**Biaxial strain in the (10-10) plane as a control on the longitudinal speed of sound of ZnSiN2 (P3m1)**

The task was to find the biaxial strain in the (10-10) plane that brought the longitudinal speed of sound of ZnSiN2 (P3m1) to 7.887 km/s, within 0.020 km/s. Calculations were done with PBEsol in Quantum ESPRESSO. Runs were possible only at -1, 0, +1 and +2 %.

At -1 %, the first result was 8.138 km/s.

With the first run at one end of the range and its value too high, the remaining settings all lay on one side. We ran +1 % next and obtained 7.899 km/s. It was within the tolerance, so the search stopped there.